Finding the biaxial strain in the (111) plane at which Si3N4 (I-43d) reaches a target mean nearest-neighbour distance

Exercise: at which biaxial strain in the (111) plane does the mean nearest-neighbour distance of Si3N4 (I-43d) reach 1.7497 Å, within 0.0009 Å? Calculations with PBE in VASP answer this. The search is restricted to -1, -0.5, 0, +0.5 and +1 %, since no other settings can be run.

The first run, at +0.5 %, gives 1.7586 Å. With the value too high and given that stretching a crystal usually moves its atoms apart, the search moves to 0 %. Result: 1.7558 Å. A linear estimate gives about −1.09 %. The nearest setting that can be run is −1 %. It gives 1.7436 Å. A straight line through the last two runs reaches the target at about −0.50 %. The nearest available setting is −0.5 %, which gives 1.7496 Å. This lies within the tolerance, so the search ends after four runs.

All runs described above appear in the table below, in the sequence in which they were carried out.

<table>
<tr><th>strain (%)</th><th>mean nearest-neighbour distance (Å)</th></tr>
<tr><td>0.5</td><td>1.7586</td></tr>
<tr><td>0</td><td>1.7558</td></tr>
<tr><td>−1</td><td>1.7436</td></tr>
<tr><td>−0.5</td><td>1.7496</td></tr>
</table>